### The band gap across crystals that contain aluminium: looking for a given value

The goal is to find which of 13 crystals that contain aluminium has a band gap of 1.40 eV, within 0.20 eV. The band gap is calculated with DD-r2SCANH in VASP 6.6.1, one candidate at a time. These calculations start from structures that had already been relaxed with r2SCAN. Each candidate has a known mean atomic mass. These values are given below.

| candidate | mean atomic mass (u) |
|---|---|
| AlGaO3 (R3c) | 28.94 |
| Al2Se3 (I4_1md) | 58.18 |
| AlGaInAs3 (Imm2) | 72.72 |
| Al4C3 (R-3m) | 20.57 |
| ScAl2GaN4 (P2/m) | 28.08 |
| AlGaInSb3 (Imm2) | 96.13 |
| Mg2AlCuS4 (I-42m) | 33.42 |
| Al2S3 (I4_1md) | 30.03 |
| AlGaInP3 (Imm2) | 50.74 |
| AlCuSeS (I2_12_12_1) | 50.39 |
| Al2In3P5 (R3m) | 55.33 |
| Al2InSb3 (I-4m2) | 89.01 |
| Al2CO (R-3m) | 20.49 |

The choice of candidate follows earlier results. For crystals that contain aluminium, the band gap mostly falls as the mean atomic mass rises. The first crystal to be calculated is AlCuSeS. It gives 2.92 eV. This result is too high. So the next candidate should have a higher mean atomic mass. I chose AlGaInAs3, with a mean atomic mass of 72.72 u. It gives 1.40 eV. This crystal meets the target. No further candidates need to be checked.